Using r2SCAN in the unnamed plane-wave code, we searched for the biaxial strain in the (001) plane at which the minimum direct gap of LaYTa2O8 (C2) came to 4.815 eV, within 0.007 eV. For this question, the available settings were -0.75, 0, +0.75 and +1.5 %, and each run used one of these values.

A first run was made at 0 %. It gave 4.771 eV. The value was below the target. Since one run could not show the direction, a second run was made at −0.75 %, which gave 4.721 eV.

A linear estimate from the last two runs put the target at about +0.66 %. The closest setting available was +0.75 %, and the run there gave 4.817 eV. This was within the tolerance of the target, so the search ended.

Every calculation mentioned so far is shown in the table below, listed in the order in which it was run.

| strain (%) | minimum direct gap (eV) |
|---|---|
| 0 | 4.771 |
| −0.75 | 4.721 |
| 0.75 | 4.817 |